For NaN3 (R-3m), the minimum optical phonon frequency depends on the pressure. Runs with PBEsol in VASP 6.6.1 find the pressure that gives 144 cm⁻¹, within 2 cm⁻¹. Calculations can be done at 0, 1.5, 3 and 6 GPa and at no other setting.

First run at 0 GPa. Result: 127 cm⁻¹.

Run 1 was at an end of the available range. The value was too low. The search continues on the one remaining side. Setting 1.5 GPa gives 134 cm⁻¹.

From the last two runs, a straight line puts the target at about 3.6 GPa. At 3 GPa, the closest setting, the run gives 138 cm⁻¹.

Drawing a straight line through the last two results points to about 5.2 GPa. The next run is at 6 GPa, the nearest possible. It gives 147 cm⁻¹.

The search ends without a match. The target 144 cm⁻¹ lies between the results for 3 GPa and 6 GPa. These are neighbouring settings. Both results miss the tolerance. Setting 6 GPa comes closest, at 147 cm⁻¹. Linear interpolation gives about 5.0 GPa.